The aim is to find which of 17 crystals that contain antimony has a volume per atom of 31.3 Å³, within 0.5 Å³. The volume per atom is calculated for one candidate at a time, with PBE in CP2K.

For all candidates, the mean atomic mass is known in advance. It is listed in the following table.

```
candidate,structure,mean atomic mass (u)
Ga2In2Sb2AsP,Pm,89.81
Ge2BiSbTe2Se3,Cm,107.57
AlIn2Sb2P,C2/m,88.52
B6Sb2P3N,P3m1,34.61
GaInSbAs,R3m,95.31
InAlSb2,F-43m,96.33
AlIn4Sb2As3,R3m,95.45
Ga3Sb2As,P3m1,87.94
GaIn5SbP5,P3m1,76.70
CsSb2Se6,Fd-3m,94.47
GaIn3Sb4,P-43m,112.65
Al5BiSb4,R3m,83.09
GeSnSb2,P-3m1,108.72
AlGaSbAs,Pm,73.35
Ca6SbAsN2,Fm-3m,46.52
ZrSb2,Fddd,111.58
AlGaIn2SbAs3,R3m,84.11
```

For crystals that contain antimony, earlier results link mean atomic mass and volume per atom. Those with a higher mean atomic mass mostly have a larger volume per atom. This relation guides the choice.

The first calculation is for Ga2In2Sb2AsP. It yields a volume per atom of 29.4 Å³. A result that is too low calls for a higher mean atomic mass. The candidate AlIn4Sb2As3 has 95.45 u. It yields 31.3 Å³. This crystal is therefore the one that was sought.